This search goes through 9 crystals of four elements looking for a minimum direct gap of 0.709 eV (tolerance 0.090 eV). Each candidate is calculated on its own, using LDA in GPAW 26.7.0. All geometries had been relaxed with r2SCAN before this step. For guidance, the mean atomic mass of each candidate, already known:

```
candidate          mean atomic mass (u)
BeAg2SnS4 (I-42m)                 58.96
SiGe2SnO8 (C2/m)                  35.00
NaTi2BiO6 (C2/m)                  42.37
ZnPb3Se2S2 (P3m1)                113.63
Cd4SiSnO8 (P2/m)                  51.74
HfSiGe4N8 (R3m)                   43.51
Hf2TiGeO8 (Cm)                    50.46
Li2ScBiS4 (C2/m)                  49.51
KAs4IO6 (P6/mmm)                  46.81
```

Earlier work on crystals of four elements suggests a rule of thumb: where the mean atomic mass is higher, the minimum direct gap is mostly smaller. We follow it here.

The first run is Li2ScBiS4, giving 1.714 eV.

Since the value exceeds the target, the next candidate is BeAg2SnS4, whose mean atomic mass is higher at 58.96 u. Its result is 0.260 eV.

Going by a linear estimate, the target sits at a mean atomic mass of about 56.04 u. We ran Cd4SiSnO8 (51.74 u), the closest left, and got 0.711 eV.

So this crystal is the one the search was after. Done after three runs.